I want to find which of 9 crystals of two elements has a minimum direct gap of 2.073 eV, within 0.090 eV. I calculate the minimum direct gap for one candidate at a time with optB86b-vdW in VASP. Here is the formation energy of each candidate, as known from earlier work:

```
candidate    structure  formation energy (eV/atom)
Si5Sn3              Pm                      0.1204
WSe2          P6_3/mmc                     -0.5534
GaAs       zinc blende                     -0.3154
BaSe3          P-42_1m                     -1.1311
SnO             Pmn2_1                     -1.3855
BaSe3           P4/mbm                     -1.0866
SiC                 Cm                     -0.0080
WTe2          P6_3/mmc                     -0.0541
BeS        zinc blende                     -1.2433
```

From what I have seen before for crystals of two elements, the minimum direct gap tends to fall as the formation energy rises. I pick candidates on that basis. The first candidate is BaSe3 (P-42_1m), and its minimum direct gap comes out as 1.070 eV. The result is below the target, so I picked SnO, with a lower formation energy of -1.3855 eV/atom. Result: 2.013 eV. SnO meets the target with 2.013 eV, after two runs.